**Finding the biaxial strain in the (0001) plane that gives MgZnSe2 (P3m1) a chosen band gap**

For MgZnSe2 (P3m1), we search for the biaxial strain in the (0001) plane that brings the band gap to 1.57 eV, accepting any result within 0.02 eV. All runs use PBEsol+D3 in SIESTA 5.4.2. Runs are available at -1, 0, +1 and +2 % and at no other settings.

We begin at 0 % and obtain 1.85 eV. This is too high. With a single run we cannot tell which direction to move, so a second run is made at +2 %. It gives 1.57 eV. The result is close enough to the target of 1.57 eV, and no further runs are needed.